**Search for a target mean nearest-neighbour distance among crystals of three elements**

The aim was to find which of 10 crystals of three elements has a mean nearest-neighbour distance of 1.9554 Å, within 0.0300 Å. Candidates were calculated one after another using rev-vdW-DF2 in VASP 6.6.1. The mean atomic mass of each candidate is already known and is listed below.

```
candidate  structure  mean atomic mass (u)
SiAsI           P3m1                 76.64
CdGeO2          Pnma                 54.26
InSiTe3        P-31m                105.14
ReWS4          P-6m2                 83.05
ReSnSe4        P-3m1                103.47
Hf2VSe6        P-3m1                 97.97
NbPF           P-6m2                 47.63
Ga2PN           Amm2                 46.11
Ti2Te2C       I4/mmm                 72.59
Cd2PCl          P4mm                 72.81
```

In earlier results for crystals of three elements, crystals whose mean atomic mass is higher mostly have a larger mean nearest-neighbour distance. We rely on this trend when selecting candidates.

The first calculation, for Cd2PCl, gave 2.6445 Å. To lower the result, the next candidate needed a lower mean atomic mass. Ga2PN, with 46.11 u, gave 1.9640 Å. It is therefore the crystal that was looked for. The search required two runs.